We searched 10 films with (110) faces for an ionisation energy of 6.20 eV (within 0.05 eV). The ionisation energy of each candidate was computed in turn with PW91 in PySCF. Before the calculations reported here, each structure was relaxed with PBEsol.

We start from the band gap values of the candidates, which earlier calculations have already provided.

<table>
<tr><th>candidate</th><th>crystal structure</th><th>film</th><th>band gap (eV)</th></tr>
<tr><td>BaS(110)</td><td>–</td><td>11 Å, Ba at the surface</td><td>1.640</td></tr>
<tr><td>HgTe(110)</td><td>zinc blende</td><td>6.9 Å</td><td>0.819</td></tr>
<tr><td>ZnSnAs2(110)</td><td>I-42d</td><td>4.1 Å</td><td>0.950</td></tr>
<tr><td>Cd2TeSe(110)</td><td>–</td><td>9 Å, Te at the surface</td><td>1.358</td></tr>
<tr><td>BN(110)</td><td>zinc blende</td><td>7.7 Å</td><td>2.527</td></tr>
<tr><td>SnSe2(110)</td><td>I-42d</td><td>8.2 Å</td><td>1.127</td></tr>
<tr><td>AlAgS2(110)</td><td>I-42d</td><td>6.0 Å</td><td>1.865</td></tr>
<tr><td>CdS(110)</td><td>zinc blende</td><td>8.2 Å</td><td>1.767</td></tr>
<tr><td>Cd2SeS(110)</td><td>–</td><td>9 Å, S at the surface</td><td>1.463</td></tr>
<tr><td>AlP(110)</td><td>zinc blende</td><td>13.6 Å</td><td>1.074</td></tr>
</table>

For films with (110) faces, earlier results indicate that the ionisation energy is mostly higher where the band gap is larger. We rely on this when choosing candidates. The first candidate is Cd2SeS(110), with an ionisation energy of 5.82 eV. The result falls short of the target, which points to a larger band gap. We therefore take BaS(110) (1.640 eV) and obtain 3.64 eV. The rule of thumb fails for BaS(110), whose result moved away from the target. The band gap is clearly not all that counts, but we keep going. Being below the target, this calls for a candidate with a larger band gap. BN(110), at 2.527 eV, gives 6.72 eV. The value lies above the target, so we move to AlAgS2(110), whose smaller band gap of 1.865 eV should help. It gives 6.19 eV. That result lies within the tolerance, which makes this crystal the one sought. The search took four runs in total.